## Selecting from crystals that contain strontium on the basis of minimum direct gap

Among 8 crystals that contain strontium, we seek one with a minimum direct gap of 2.4 eV to within 0.1 eV, calculating the minimum direct gap with revPBE in SIESTA 5.4.2 for one candidate at a time. The geometries used here were obtained from earlier relaxations with r2SCAN. The mean atomic mass, already known for every candidate, is listed below.

| candidate | structure | mean atomic mass (u) |
|---|---|---|
| BaSrZr2O6 | P4/mmm | 50 |
| SrMgTi2O6 | I4mm | 30 |
| Sr2ZrHfO6 | P4/mmm | 54 |
| Sr3ZrHfTiO9 | Amm2 | 48 |
| SrCaTi2O6 | I4mm | 32 |
| SrTi2PbO6 | I4mm | 49 |
| BaSrHf2O6 | P4/mmm | 68 |
| BaSrTi2O6 | I4mm | 42 |

Among crystals that contain strontium, previous calculations show that a higher mean atomic mass generally accompanies a larger minimum direct gap. The selection is informed by this correlation.

The initial calculation, for BaSrTi2O6, returns a minimum direct gap of 1.8 eV. The result is below the target, so BaSrZr2O6, with a higher mean atomic mass of 50 u, is calculated next and gives 3.5 eV. A straight line through the last two results places the target at a mean atomic mass of about 45 u. Of the remaining candidates, Sr3ZrHfTiO9 (48 u) comes closest and gives 2.9 eV. The search concludes without identifying a suitable crystal. The data gathered so far, together with the search criterion, place the required mean atomic mass in the range 42 u to 48 u, yet no candidate still awaiting calculation lies in this range. The nearest value, 2.9 eV, belongs to Sr3ZrHfTiO9.